At which share of Ti replaced by V does the volume per atom of TiCr2 (cubic Laves) reach 12.23 Å³, give or take 0.05 Å³? Calculations with r2SCAN in VASP 6.6.1 can answer that. Only 0, 37.5, 62.5, 75 and 100 % are available as settings for the runs.

We start at 37.5 % and get 12.80 Å³. The value is above the target, and it is not yet clear which way the setting should change. At 62.5 % the result is 12.58 Å³. This is closer, but not there yet. The next run goes further, to 75 %, and gives 12.47 Å³. That step went the right way but not far enough, so the next run is at 100 %, further on. It gives 12.25 Å³. That is close enough, and the search ends.